Finding a given transverse speed of sound among crystals of space group P3m1

Calculations with MACE-MPA-0 in MACE are used, one candidate at a time, to find which of 10 crystals of space group P3m1 reaches a transverse speed of sound of 2.25 km/s, allowing 0.09 km/s. The following table gives, for each candidate, the mean nearest-neighbour distance obtained in earlier calculations.

```json
[
  {"candidate": "Al2Ga4As5N", "mean nearest-neighbour distance (Å)": 2.348},
  {"candidate": "MgCuSeS", "mean nearest-neighbour distance (Å)": 2.379},
  {"candidate": "Zn2Cd2TeS3", "mean nearest-neighbour distance (Å)": 2.471},
  {"candidate": "ZrMoCN", "mean nearest-neighbour distance (Å)": 2.214},
  {"candidate": "GeSiC2", "mean nearest-neighbour distance (Å)": 1.935},
  {"candidate": "Al3CoCu", "mean nearest-neighbour distance (Å)": 2.423},
  {"candidate": "In6SbAs5", "mean nearest-neighbour distance (Å)": 2.694},
  {"candidate": "TiVC", "mean nearest-neighbour distance (Å)": 2.064},
  {"candidate": "Ni5Ru2Si2Ge2", "mean nearest-neighbour distance (Å)": 2.361},
  {"candidate": "TaCrWC", "mean nearest-neighbour distance (Å)": 2.280}
]
```

Earlier results for crystals of space group P3m1 show that those with a larger mean nearest-neighbour distance mostly have a lower transverse speed of sound, and this guides the choice of candidates.

The first candidate is TiVC, with a calculated transverse speed of sound of 3.73 km/s. To bring the result down, a crystal with a larger mean nearest-neighbour distance is needed, and Al2Ga4As5N, with a mean nearest-neighbour distance of 2.348 Å, gives 2.43 km/s. Following a straight line through the last two results, the target should lie at a mean nearest-neighbour distance of about 2.387 Å. The nearest candidate still available is MgCuSeS, with 2.379 Å, and it gives 1.70 km/s. The value is too low, which points to a smaller mean nearest-neighbour distance. The next choice, Ni5Ru2Si2Ge2 at 2.361 Å, yields 2.19 km/s. The result lies within the allowed deviation from the target, and this crystal ends the search.